Which of 12 crystals of space group Pnma has a band gap of 1.62 eV, within 0.08 eV? We calculated the band gap with LDA in VASP 6.6.1, one candidate at a time. We took the structures from earlier relaxations with r2SCAN+D3(BJ). The table lists the mean atomic mass of each candidate, which was already known.

```
candidate  mean atomic mass (u)
Se2C                       56.7
BiSeI                     138.3
CS2                        25.4
CO2                        14.7
BiIO                      117.3
Te2C                       89.1
BiSCl                      92.2
H9C14I                     12.7
SeC2S2N2                   27.9
BiSI                      122.6
Bi2Se3                    131.0
MoSeS                      69.0
```

The choice of candidates followed a trend from earlier results for crystals of space group Pnma. In these, the band gap mostly falls as the mean atomic mass rises.

The first candidate is BiIO. Its band gap is 1.86 eV. The value is too high. The next candidate, BiSI, has a higher mean atomic mass of 122.6 u and gives 1.64 eV. This is the crystal that was sought.